**Search for a given mean nearest-neighbour distance among crystals that contain tantalum**

The question addressed here is which of 9 crystals that contain tantalum has a mean nearest-neighbour distance of 2.157 Å, within 0.020 Å. The mean nearest-neighbour distance is calculated for one candidate at a time with r2SCAN in the unnamed code.

The candidates and their known values of the mean atomic mass are presented in the following table.

| candidate | structure | mean atomic mass (u) |
|---|---|---|
| LiTaO3 | P4/mbm | 47.2 |
| TaNbO5 | P1 | 50.6 |
| Ta3MoC4 | Pmmm | 85.9 |
| Ti2Ta2VC5 | R-3m | 56.9 |
| TaNb5N6 | P-6m2 | 60.8 |
| Ti3Ta | Fm-3m | 81.1 |
| Ba2HfTaO6 | Fm-3m | 73.0 |
| KNaTa2O6 | P4/mmm | 52.0 |
| Ta2CoNi | Pmmm | 119.9 |

In crystals that contain tantalum, a higher mean atomic mass has usually been associated with a larger mean nearest-neighbour distance. This observation, limited to crystals that contain tantalum, guides the order in which candidates are examined.

The search begins with Ta2CoNi, for which the calculation gives 2.671 Å. Because this value is above the target, the next calculation concerns Ti3Ta, whose mean atomic mass is lower, at 81.1 u. It returns 2.828 Å. The result for Ti3Ta moved away from the target, contrary to the rule of thumb, which shows that the mean atomic mass does not determine the outcome alone. The search continues nonetheless. As the result is too high, LiTaO3 is chosen next, its mean atomic mass of 47.2 u being lower. It produces 2.051 Å. A linear estimate from the last two results puts the target near a mean atomic mass of 51.8 u. Of the candidates still available, KNaTa2O6, at 52.0 u, is closest, and its calculation yields 2.141 Å. The result matches the target of 2.157 Å, so this crystal is the one sought, found after four runs.